You vary the pressure for Ga3InBiAs3 (Amm2) until its density comes to 6.22 g/cm³ within 0.02 g/cm³. The calculations run in VASP 6.6.1 with PBEsol. You can run the calculation only at 0, 1, 2, 3 and 4 GPa.

The first run, at 0 GPa, gives 6.01 g/cm³. The current value is too low. From physics we know that pressure raises the density, so 1 GPa is the sensible next choice. It yields 6.12 g/cm³. From a linear estimate, the target lies at about 1.9 GPa. You run the nearest setting, 2 GPa, which gives 6.21 g/cm³. This lies within the tolerance, so the search stops.